At which thickness of a film with (11-20) faces does the surface energy of ScAlN2 (P3m1) reach 1.55 J/m², within 0.01 J/m²? We answer this with PET-OMAD-S calculations in UPET. The available runs cover 5, 6.7, 8.3 and 10 Å and no other settings.

A first run at 10 Å returns 1.49 J/m². The first run uses a setting at the end of the available range and gives a value that is too low. Only settings on one side remain, so the next run uses 8.3 Å, which gives 1.52 J/m². Continuing in the same direction, we run at 6.7 Å, which returns 1.54 J/m². This lies within the tolerance of the target, so the search ends here.